At which thickness of a film with (11-20) faces does HfWN2 (P-6m2) reach a surface energy of 2.70 J/m², within 0.01 J/m²? We answer that by running PBEsol calculations in GPAW. Keep in mind that the choices are 4.4, 5.8, 7.3 and 8.8 Å. We can't do a run at any other setting.

The first run, at 5.8 Å, gives 2.72 J/m². We're over the target. To see which way things go, we try 7.3 Å, and that gives 2.69 J/m². This result meets the target within the tolerance, and with two runs made, we're finished.